Goal: find, among 11 crystals that contain mercury, a crystal with a minimum direct gap of 0.39 eV, within 0.05 eV. We run r2SCAN in the unnamed plane-wave code on one candidate at a time. From earlier calculations we already know the formation energy for every candidate. The table lists them.

```
candidate,structure,formation energy (eV/atom)
ZnHg2TeS2,Imm2,-0.40
Zn2HgTe3,P1,-0.30
ZnHgS2,P3m1,-0.57
Zn2HgS3,P1,-0.58
AlAgHg2Te4,I-42m,-0.32
Ag2HgGeSe2S2,Fmm2,-0.27
Cd4HgTe4Se,Imm2,-0.51
CdHgS2,R3m,-0.52
Ga2HgS4,P-42m,-0.68
Zn3HgTeS3,Cm,-0.63
Zn2CdHg3Se3S3,P31m,-0.54
```

In crystals that contain mercury, the trend from earlier results is that the minimum direct gap is mostly smaller where the formation energy is higher. We'll let that guide the choice. Starting with ZnHgS2, the result is 0.65 eV. The value being too high, the search turns to Cd4HgTe4Se, which has a higher formation energy (-0.51 eV/atom). Its calculated value is 0.62 eV. Since the result is above the target, we pick ZnHg2TeS2 with its higher formation energy of -0.40 eV/atom. That gives 0.18 eV. So here's where we ended up after three runs. Going by the results and the rule we searched with, the crystal we want should have a formation energy between -0.51 eV/atom and -0.40 eV/atom. None of the candidates we haven't tried falls in that window, though. The closest we got was ZnHg2TeS2, at 0.18 eV.